We look for the strain along [100] under uniaxial stress that brings the density of Ba2TaBiO6 (C2/m) to 8.075 g/cm³, to within 0.007 g/cm³, calculating with PBEsol in VASP 6.6.1. Only the settings -1, 0, +1 and +2 % were available for the calculations.

We start at 0 %, which gives 8.130 g/cm³. The value so far is too high. Since stretching a crystal usually lowers its density, the next setting should lie on the side that corrects this, so we try +1 %, which gives 8.097 g/cm³. A straight line through the last two runs reaches the target at about +1.7 %. The nearest available setting is +2 %, which gives 8.063 g/cm³. Between the neighbouring settings +1 % and +2 %, the result passes from one side of 8.075 g/cm³ to the other, yet neither value is within the tolerance. We therefore keep +2 %, which gives 8.063 g/cm³. A straight line through the two results suggests that the target would be met at about +1.6 %.

To keep track of them, the runs are listed here in the same order in which they were done.

| strain (%) | density (g/cm³) |
|---|---|
| 0 | 8.130 |
| 1 | 8.097 |
| 2 | 8.063 |